**Which of the crystals of three elements has the target minimum direct gap?**

We look for a crystal with a minimum direct gap of 2.542 eV, give or take 0.100 eV, among 8 crystals of three elements. The minimum direct gap is computed for one candidate after another, with vdW-DF-cx in VASP. All calculations start from structures relaxed with HSE06.

The mean atomic mass of each candidate is known beforehand and is shown below.

| candidate | structure | mean atomic mass (u) |
|---|---|---|
| TaZn2N3 | Cmc2_1 | 58.96 |
| InCuO2 | R-3m | 52.59 |
| ZnBeTe2 | I-42d | 82.40 |
| ScVO4 | I4_1/a | 26.65 |
| MgCN2 | P6_3/mmc | 16.08 |
| MgGeO3 | R-3 | 28.99 |
| ScTaO4 | P2/c | 48.32 |
| CdSiP2 | I-42d | 50.61 |

Earlier results for crystals of three elements show that those with a higher mean atomic mass mostly have a smaller minimum direct gap, which helps choose where to look next.

1. To start, we calculate ZnBeTe2 and get 2.083 eV.
2. Too low a value calls for a lower mean atomic mass. The candidate TaZn2N3, with 58.96 u, is calculated next and gives 2.465 eV.

With that, the crystal we were after is found, after two runs.